# Target mean nearest-neighbour distance for GaCuSe2 (I-42d): a search over pressure

The aim of this search is to find the pressure at which the mean nearest-neighbour distance of GaCuSe2 (I-42d) reaches 2.37 Å, within 0.01 Å. Each setting is checked by a calculation with SevenNet-l3i5 in SevenNet. Calculations are limited to a fixed set of settings, namely 0, 2, 4 and 6 GPa.

A first calculation at 0 GPa yields 2.44 Å. It is known that pressure usually brings the atoms closer together. With the value so far too high, the workflow continues on the side this indicates and calculates 2 GPa, which yields 2.41 Å. Drawing a straight line through the two most recent results puts the target near 4.7 GPa, so the next run uses the closest available setting, 4 GPa, and obtains 2.39 Å. The linear estimate from the last two runs is about 6.0 GPa. Taking the nearest available setting, 6 GPa, the calculation gives 2.37 Å. Since the result falls inside the tolerance, the search is complete after four runs.

All of these runs are collected in the following table, in the sequence in which they were carried out.

| pressure (GPa) | mean nearest-neighbour distance (Å) |
|---|---|
| 0 | 2.44 |
| 2 | 2.41 |
| 4 | 2.39 |
| 6 | 2.37 |